## Adjusting the pressure to set the change in volume per atom of TiMo (Cmmm)

The aim here is to find the pressure at which TiMo (Cmmm) has a change in volume per atom of -2.1 %, to within 0.3 %, using PET-OMat-S in UPET. The choice is restricted to the settings 4, 8, 12 and 16 GPa, since runs are possible at these values only.

At 12 GPa, the starting point, the result is -6.0 %. That falls short of the target, but with one point we cannot say which way to move. A run at 4 GPa gives -2.2 %. This meets the tolerance, and the search ends here, having taken two runs in total.